Crystals of space group I2_12_12_1: search for a crystal with the required effective electron mass

Calculations with LDA in CP2K 2026.2 were run one candidate at a time to find which of 8 crystals of space group I2_12_12_1 gives an effective electron mass of 0.12 mₑ within 0.01 mₑ. The minimum direct gap of each candidate was already known from earlier calculations and is listed below.

| candidate | minimum direct gap (eV) |
|---|---|
| GaAgTeS | 0.45 |
| MgGeAsP | 1.25 |
| GaAgSeS | 0.51 |
| PNO | 5.63 |
| MgPbAsP | 0.32 |
| MgSnAsP | 0.99 |
| AlGaSbAs | 0.79 |
| MgSiAsP | 1.30 |

Earlier results for crystals of space group I2_12_12_1 showed that those with a larger minimum direct gap mostly had a larger effective electron mass. This trend was used to choose the next candidate.

The search started with PNO, which gave 0.87 mₑ. The value was above the target. MgSnAsP followed, with a smaller minimum direct gap of 0.99 eV, and yielded 0.09 mₑ. A straight-line estimate through the two latest results pointed to a minimum direct gap near 1.17 eV. Among the candidates left, MgGeAsP (1.25 eV) was closest. Its result was 0.12 mₑ. This crystal matched the requirement, and the search ended after three runs.